# Finding a crystal with a target work function among films that contain germanium

Which of 9 films that contain germanium has a work function of 4.414 eV, within 0.050 eV? We answer this by calculating the work function with PBEsol in GPAW, one candidate after the other. Earlier calculations give the mean nearest-neighbour distance of each candidate, listed in the table below.

| candidate | crystal structure | film | mean nearest-neighbour distance (Å) |
|---|---|---|---|
| GeC5(11-20) | P3m1 | 6.9 Å | 1.5564 |
| Ba6SiGe3As2(010) | – | 8 Å, As at the surface | 2.9597 |
| W3Si4Ge2(001) | – | 12 Å, Ge at the surface | 2.6036 |
| W2MoSi4Ge2(100) | Fmm2 | 9.2 Å | 2.5380 |
| WMoSi2Ge2(100) | – | 8 Å, Ge at the surface | 2.6035 |
| AuRuGe2(100) | Pmn2_1 | 5.5 Å | 2.4482 |
| Y2Al2SiGe(010) | Amm2 | 4.0 Å | 2.6742 |
| NaAlGe(100) | P4/nmm | 12.4 Å | 2.7412 |
| MoGe2(001) | Pnma | 8.5 Å | 2.5675 |

Earlier results for films that contain germanium show that those with a larger mean nearest-neighbour distance mostly have a smaller work function. This guides which candidate to try next.

The first candidate is NaAlGe(100), and its work function comes out as 3.332 eV. Too low, so we choose a smaller mean nearest-neighbour distance. The next candidate is AuRuGe2(100) (2.4482 Å), which gives 4.687 eV. From a straight line through the last two points, the target should lie near a mean nearest-neighbour distance of 2.5072 Å. Among the remaining candidates, W2MoSi4Ge2(100) (2.5380 Å) is closest, and it yields 4.425 eV. That settles it after three runs: this crystal is the one we were looking for.